Calculations with Stillinger-Weber in LAMMPS were run on one candidate at a time to find which of 9 crystals that contain mercury had a maximum zone-centre phonon frequency without LO shift of 330.21 cm⁻¹, within 9.00 cm⁻¹. The candidates and their known mean atomic mass were as follows.

| candidate | mean atomic mass (u) |
|---|---|
| Cd2Hg2Te3Se (Pm) | 135.97 |
| Zn3Hg2Se4S (R3m) | 94.53 |
| Zn2CdHg2S5 (Imm2) | 80.47 |
| CdHg4S5 (P3m1) | 107.51 |
| Cd2HgTe2Se (Imm2) | 126.60 |
| Cd3HgTe3S (Pmm2) | 119.08 |
| Hg5TeSeS3 (Imm2) | 130.57 |
| Hg5TeSe3S (Imm2) | 139.95 |
| Zn5Hg3S8 (P3m1) | 74.07 |

In earlier results for crystals that contain mercury, a lower maximum zone-centre phonon frequency without LO shift was mostly found where the mean atomic mass was higher. This trend guided the search.

1. Zn5Hg3S8 was calculated first and gave 455.47 cm⁻¹.
2. Being too high, the value called for a crystal with a higher mean atomic mass. Cd3HgTe3S, at 119.08 u, was chosen and gave 331.58 cm⁻¹.

This crystal met the tolerance, and the search ended with it. In total, two runs were made.